### Screening crystals that contain calcium for a wanted band gap

We are looking among 12 crystals that contain calcium for one with a band gap of 2.821 eV, to within 0.200 eV. Each candidate is calculated separately with PBE+D3 in SIESTA 5.4.2.

Earlier calculations give the formation energy for each candidate, as listed below.

| candidate | structure | formation energy (eV/atom) |
|---|---|---|
| CaMgF4 | Cmc2_1 | -3.85 |
| CaMgF4 | Cmcm | -3.80 |
| Rb2CaMgF6 | Fm-3m | -3.57 |
| Ca3CdF8 | Pm-3m | -3.70 |
| Ca2AsCl | P3m1 | -1.79 |
| Ca3Se2S | P-6m2 | -2.19 |
| CaHgF4 | Cmmm | -2.81 |
| CaCdCl4 | C2/m | -1.96 |
| CaAs2O6 | P-31m | -1.66 |
| BaCaBr2F2 | R3m | -3.29 |
| BaCaI2F2 | R3m | -3.10 |
| BaCaCl2F2 | R3m | -3.44 |

For crystals that contain calcium, earlier results show a band gap that is mostly smaller where the formation energy is higher. We let this guide which candidate to try.

The first candidate is Ca3Se2S. Its band gap comes out as 1.995 eV. Below target, so we go to CaHgF4, whose formation energy is lower at -2.81 eV/atom. Result: 2.912 eV. This is within the tolerance, so the search ends with this crystal after two runs.